Using PBE in VASP 6.6.1, we calculate the volume per atom of 12 crystals of space group Cmmm one at a time until one comes to 11.6 Å³, within 1.0 Å³.

For each candidate the mean atomic mass is known in advance, as shown in the following table.

| candidate | mean atomic mass (u) |
|---|---|
| AlSn4 | 100.4 |
| Sb2Se3 | 96.1 |
| MnRhBi3 | 157.0 |
| MgSnO4 | 34.5 |
| TiB4 | 18.2 |
| TiMoTe3 | 105.3 |
| Al4O | 24.8 |
| YGaF4 | 39.1 |
| MgCdSe | 71.9 |
| Dy3GaS2 | 103.6 |
| KRh | 71.0 |
| Tb3YPb | 154.6 |

For crystals of space group Cmmm, previous results suggest that the volume per atom is mostly larger where the mean atomic mass is higher. The choice is guided by this.

For the first candidate, KRh, the calculation gives 20.3 Å³. The value exceeds the target, so we turn to a crystal with a lower mean atomic mass. For MgSnO4, at 34.5 u, the result is 12.3 Å³. This result is within the tolerance of the target value, so the search stops, having needed two runs.